Using r2SCAN in GPAW, we look for the biaxial strain in the (110) plane at which the mean nearest-neighbour distance of Li2S (antifluorite) equals 2.479 Å to within 0.001 Å. The choice is limited to 0, +1.2, +2.4 and +3.6 %. Runs at other settings are not possible.

We start at 0 % and obtain 2.474 Å.
The result so far is too low, and stretching a crystal usually moves its atoms apart. On that basis the search continues with +1.2 %, which returns 2.479 Å.
Since this is within the tolerance, we stop here.